Sought: the pressure that brings the lattice parameter a of ZnCd3Te3Se (R3m) to 4.4906 Å, within 0.0030 Å. Each run uses PET-OMat-S in UPET. The choice is limited to 0, 0.5, 1 and 1.5 GPa, since calculations are possible at these settings and at no others.

The search begins at 0 GPa, with a result of 4.5297 Å. It is known that pressure usually shortens the lattice parameters. Because the current value is too high, the next run used 0.5 GPa and obtained 4.5099 Å.

By a straight line through the last two runs, the target lies at about 0.99 GPa. Taking the nearest setting, 1 GPa, the result is 4.4910 Å. That result is within the tolerance, and the search stops after three runs.